### Screening of films that contain indium for a target surface energy

The question addressed is which of 10 films that contain indium has a surface energy of 1.48 J/m², within 0.05 J/m². The surface energy is calculated one candidate at a time with PBEsol in VASP 6.6.1.

The mean nearest-neighbour distance of each candidate, as known from earlier calculations, is listed in the following table.

| candidate | crystal structure | film | mean nearest-neighbour distance (Å) |
|---|---|---|---|
| In2PBr(100) | Pmn2_1 | 6.2 Å | 2.6972 |
| In4CdP4Se(11-20) | R3m | 4.2 Å | 2.4835 |
| AlInO3(10-10) | P6_3/mmc | 11.3 Å | 1.9132 |
| Al2In2As3P(010) | Cm | 8.2 Å | 2.4458 |
| GaInAs2(11-20) | R3m | 4.2 Å | 2.4548 |
| AlIn2Sb2N(11-20) | P3m1 | 8.3 Å | 2.3451 |
| In5P3N2(100) | Imm2 | 5.8 Å | 2.2774 |
| MnInNi2(110) | Heusler | 6.3 Å | 2.4975 |
| Al3InN4(11-20) | P3m1 | 8.0 Å | 1.8792 |
| AlIn2SbAs2(010) | Imm2 | 8.6 Å | 2.5942 |

Earlier results for films that contain indium show that those with a larger mean nearest-neighbour distance mostly have a lower surface energy. This trend is used to guide the choice of candidates.

A first calculation was made for Al2In2As3P(010), giving 0.67 J/m².

The value is too low. The search moves to a smaller mean nearest-neighbour distance. For AlInO3(10-10), with 1.9132 Å, the result is 1.09 J/m².

To bring the result up, a candidate with a smaller mean nearest-neighbour distance is needed. The next calculation is for Al3InN4(11-20), with a mean nearest-neighbour distance of 1.8792 Å, and gives 1.81 J/m².

The search has been concluded without a match. On the basis of the results obtained so far and the rule used to guide the search, the wanted crystal is expected to have a mean nearest-neighbour distance between 1.8792 Å and 1.9132 Å, but none of the untried candidates falls in that range. The closest result, 1.81 J/m², was obtained for Al3InN4(11-20).